**Band gap of BN (single layer) as a function of share of B replaced by Al**

For BN (single layer), the share of B replaced by Al is varied until the band gap is within 0.09 eV of 4.63 eV. All runs use r2SCAN+D4 in VASP. Before the property calculations, each structure was relaxed with PBEsol. No runs are provided outside the set 0, 25, 50, 75 and 100 %.

A first calculation at 50 % gives 3.78 eV. Since the result falls short of the target and one run cannot show the trend, 0 % is tried next. Result: 5.24 eV.

A linear estimate based on the last two runs gives 21 %. The closest available setting is 25 %. It yields 4.63 eV. The result matches 4.63 eV within the tolerance. The search ends after three runs.